The aim is to find the strain along [11-20] under uniaxial stress at which the transverse strain of TaNb3N4 (P-6m2) reaches -0.363 %, within 0.040 %. This is determined with PBE calculations in VASP. Runs are available at -1.6, -0.8, +0.8 and +1.6 % and at no intermediate or further settings.

At -0.8 %, the first calculation gives 0.196 %. Because a crystal that is stretched in one direction usually shrinks across it, a value that is too high indicates which side to search. The next setting was +1.6 %, and the result was -0.390 %. This is within the tolerance, so the search ends after two runs. By interpolation between the runs, the value -0.363 % corresponds to about +1.489 %.